**Looking through crystals that contain germanium for the right maximum zone-centre phonon frequency without LO shift**

Which of 10 crystals that contain germanium has a maximum zone-centre phonon frequency without LO shift of 405 cm⁻¹, to within 20 cm⁻¹? We calculate the maximum zone-centre phonon frequency without LO shift for one candidate at a time, using PBEsol in the unnamed plane-wave code.

Earlier calculations give the bulk modulus for every candidate, as shown here.

```
candidate   structure  bulk modulus (GPa)
NbMoGe4        P4/mmm                 168
Zr3Ge3N8         R-3m                 206
ZnCu2GeTe4      I-42m                  56
Cu2GeSe2S      Cmc2_1                  74
Mg2SiGeN4         I-4                 167
Ag2GeTeS2        Imm2                  59
WSiGe            Fdd2                 209
W2SiGe          P-6m2                 224
ZrHfGe2O8         I-4                 227
TiNbGe          P-62m                 173
```

For crystals that contain germanium, earlier results suggest that the maximum zone-centre phonon frequency without LO shift is mostly higher where the bulk modulus is higher. This is our guide in choosing the next candidate.

We begin with Mg2SiGeN4, which gives a maximum zone-centre phonon frequency without LO shift of 807 cm⁻¹. The result is above the target, so the next candidate should have a lower bulk modulus. We choose ZnCu2GeTe4, with 56 GPa, and get 221 cm⁻¹. Fitting a straight line to the last two results, we expect the target near a bulk modulus of 91 GPa. We try Cu2GeSe2S, the nearest remaining candidate at 74 GPa, and get 320 cm⁻¹. It is worth pausing to see why we stop here. The guiding rule, together with what we have calculated, tells us that bulk modulus ought to lie between 74 GPa and 167 GPa. When we check the remaining candidates, none of them does. The best result we obtained was for Cu2GeSe2S, at 320 cm⁻¹, after three runs in all.